Selecting among crystals that contain yttrium by bulk modulus

This section identifies which of 11 crystals that contain yttrium reaches a bulk modulus of 56.54 GPa to within 5.00 GPa. Each candidate is calculated in turn with PET-OMAD-S in UPET.

The following table lists the formation energy of the candidates, taken from earlier calculations.

\begin{tabular}{lr}
\hline
candidate & formation energy (eV/atom) \\
\hline
Y2ScAlN4 (R3m) & -1.66 \\
YPbPS (P4/mmm) & -1.07 \\
Y4SbP3 (Pm-3m) & -1.48 \\
LuYAl6 (P4/mmm) & -0.41 \\
Y4MgZnSe8 (F-43m) & -1.60 \\
YB2C2 (P4/mbm) & -0.50 \\
YGaN2 (P-4m2) & -0.93 \\
YCu2Sn (Heusler) & -0.41 \\
YSc4InN6 (C2/m) & -1.65 \\
Y3MgTl2 (P-3m1) & -0.40 \\
YSc6InN8 (C2/m) & -1.74 \\
\hline
\end{tabular}

For crystals that contain yttrium, earlier results indicate that the bulk modulus is mostly lower where the formation energy is higher. This trend guides the search.

The first candidate is Y2ScAlN4, with a calculated bulk modulus of 185.46 GPa. The value is too high. We therefore turn to Y3MgTl2, whose formation energy is higher at -0.40 eV/atom, and obtain 55.44 GPa. This crystal meets the target, and no further candidates are examined.